Goal: find which of 10 crystals that contain barium has a formation energy of -2.82 eV/atom, within 0.10 eV/atom. The formation energy is calculated for one candidate at a time with LDA in GPAW 26.7.0. The table gives the mean atomic mass of each candidate, known in advance.

```
candidate,mean atomic mass (u)
Ba2AgAuBi2 (P-6m2),166.2
BaFe2As2 (I4/mmm),79.8
Ba2TiSi2O8 (P4bm),39.0
BaAuAs (P-6m2),136.4
BaScAg2Sb4 (P4mm),110.6
BaPb3 (R-3m),189.7
BaVCdO4 (I4mm),52.1
Ba2HfTiO6 (Amm2),59.7
BaCO3 (P6_3/mmc),39.5
BaSrO2 (Imma),64.2
```

Among crystals that contain barium, a higher mean atomic mass has mostly gone with a higher formation energy in earlier results, so that guides which candidate to try.

The first candidate is Ba2HfTiO6. Its formation energy comes out as -3.59 eV/atom. Since the value is too low, BaFe2As2 is tried next for its higher mean atomic mass of 79.8 u. It gives -0.67 eV/atom. Linear estimate from the last two results: a mean atomic mass of about 65.0 u. Next is BaSrO2 (64.2 u), the closest left, with -2.88 eV/atom. This is the crystal sought, and the search ends.